This section follows a search for the strain along [001] under uniaxial stress at which the mean nearest-neighbour distance of MgO (P4_2/mnm) equals 1.9561 Å within 0.0008 Å, using LAK in VASP 6.6.1. Runs exist for -2, -1, 0, +1 and +2 % and for no other settings, so the question has to be answered on this grid.

A first calculation at 0 % yields 1.9524 Å.

As stretching a crystal usually moves its atoms apart, and the present value is too low, the search moves towards +2 %. With this setting we obtain 1.9602 Å.

Drawing a straight line through the last two results, we expect the target near +0.9 %. We run the closest available setting, +1 %, and obtain 1.9563 Å.

This agrees with the target within the tolerance, which concludes the search.

The following table summarises the runs made, keeping the order in which they were done.

```
strain (%)  mean nearest-neighbour distance (Å)
0                                        1.9524
2                                        1.9602
1                                        1.9563
```